Matching a desired effective electron mass within a set of crystals that contain germanium

We look for a crystal among 14 crystals that contain germanium whose effective electron mass is 0.262 mₑ, to within 0.020 mₑ. Each candidate is calculated in turn with PBEsol, using SIESTA 5.4.2. These calculations start from structures that had previously been relaxed with PBE.

The table below gives the band gap of the candidates, as obtained in earlier calculations.

\begin{tabular}{lrr}
\hline
candidate & structure & band gap (eV) \\
\hline
SiGeC14 & Imm2 & 1.5 \\
Si3Ge3N8 & C2 & 2.7 \\
ZrGe3O8 & P-4m2 & 1.9 \\
Mg4SiGe3N8 & P1 & 2.5 \\
Si4GeC3O16 & C2 & 5.0 \\
Mg2Zn2Ge3SnO12 & R3 & 2.3 \\
Hf4Si3GeO16 & P-43m & 4.9 \\
Si2GeSn3N8 & Pm & 1.0 \\
Si4Ge3CO16 & C2 & 4.2 \\
SiGeN2O & P2\_1 & 3.6 \\
Si5GeC6 & P3m1 & 1.6 \\
Si2GeN4 & Cc & 3.2 \\
SiGe2Sn3O12 & P2 & 2.3 \\
SiGeSn2O8 & Immm & 0.8 \\
\hline
\end{tabular}

Since earlier results for crystals that contain germanium show that a larger band gap mostly goes with a larger effective electron mass, the band gap serves as a guide in this search.

A first calculation, for Hf4Si3GeO16, yields 0.700 mₑ. Since the value is too high, the next candidate is Mg2Zn2Ge3SnO12, with a smaller band gap of 2.3 eV. Its result is 0.246 mₑ. The result for Mg2Zn2Ge3SnO12, 0.246 mₑ, meets the target, so the search ends here.